Calculations with PBEsol in VASP 6.6.1 were used to determine the pressure at which Al2CuAuSe4 (I-4) attains a density of 5.841 g/cm³, within 0.020 g/cm³. Within this study, runs can be made at 0, 1, 2 and 4 GPa and at no other setting.

The first run, at 0 GPa, gives 5.804 g/cm³.

At this stage the result was too low. It is known that pressure raises the density, so 1 GPa was chosen next, giving 5.883 g/cm³.

Between the adjacent settings 0 GPa and 1 GPa the result passes through the target of 5.841 g/cm³, yet neither falls within the tolerance. 0 GPa gives the nearest value, 5.804 g/cm³. Interpolating linearly, the target would be met at about 0.5 GPa.